### Search for the pressure at which SrTe (rock salt) reaches a set band gap

I want to find the pressure at which SrTe (rock salt) has a band gap of 1.72 eV, within 0.01 eV. For this, I run PBE calculations in the unnamed plane-wave code. The set of settings I can compute is fixed to -2, -1, 0, 0.3, 0.7, 1.5, 3, 5, 7.5 and 10 GPa, and no other setting can be checked.

At 0 GPa, the first calculation yields 1.78 eV. With the value above the target and only one run done, I probe at 0.3 GPa. The result is 1.76 eV. I estimate the target at about 0.90 GPa with a straight line through the previous two runs. Running at 0.7 GPa, the nearest setting, I obtain 1.73 eV. With this the target is met, and I close the search after three runs.